## Search of crystals of two elements for a specified value of c-axis lattice thermal conductivity at 300 K

Calculations with PBEsol in VASP are carried out on 12 crystals of two elements, one at a time, to find one with a c-axis lattice thermal conductivity at 300 K of 118 W/(m K), within 4 W/(m K).

Earlier calculations provide the transverse speed of sound for every candidate, as summarised in the following table.

| candidate | structure | transverse speed of sound (km/s) |
|---|---|---|
| SiS2 | I-42d | 2.869 |
| PtS | P4_2/mmc | 1.809 |
| Si9Ge | I-4 | 4.781 |
| BaS3 | P-42_1m | 2.516 |
| BAs | wurtzite | 4.980 |
| AlAs | wurtzite | 3.208 |
| MgS | wurtzite | 2.927 |
| Si7Ge | I-42m | 4.699 |
| SiO2 | rutile | 7.073 |
| Al2S3 | R-3c | 4.385 |
| InP | P4_2/mnm | 2.165 |
| MgO | wurtzite | 3.811 |

In earlier results for crystals of two elements, those with a higher transverse speed of sound have mostly shown a higher c-axis lattice thermal conductivity at 300 K. The search makes use of this relation when selecting candidates. The first candidate is InP, whose c-axis lattice thermal conductivity at 300 K comes out as 27 W/(m K). Since the result falls short of the target, the next candidate should have a higher transverse speed of sound. SiS2, at 2.869 km/s, is selected and yields 12 W/(m K). Against the expected trend, SiS2 lies further from the target than before. The transverse speed of sound evidently does not determine the result alone, and the search proceeds. As the result is too low, a candidate with a higher transverse speed of sound is taken next. For AlAs (3.208 km/s), the calculation gives 58 W/(m K). On a linear estimate from the last two results, the target corresponds to a transverse speed of sound of about 3.650 km/s. The candidate nearest to this is MgO, at 3.811 km/s, and the calculation gives 115 W/(m K). This is the crystal that was sought, and the search concludes here.